The aim was to find the strain along [110] under uniaxial stress for which the volume per atom of Cu2Au (I4/mmm) equals 14.012 Å³ within 0.005 Å³. All runs used PBE in SIESTA 5.4.2. Calculations are available only at the following settings: -1, -0.5, 0, +0.5 and +1 %.

We began at 0 %, which yields 14.032 Å³.

Because stretching a crystal usually gives it more volume, a value that is too high indicates on which side the target lies. The next run was therefore made at -0.5 % and yielded 14.009 Å³. At -0.5 %, the result of 14.009 Å³ lies within the tolerance, and the search ends after two runs.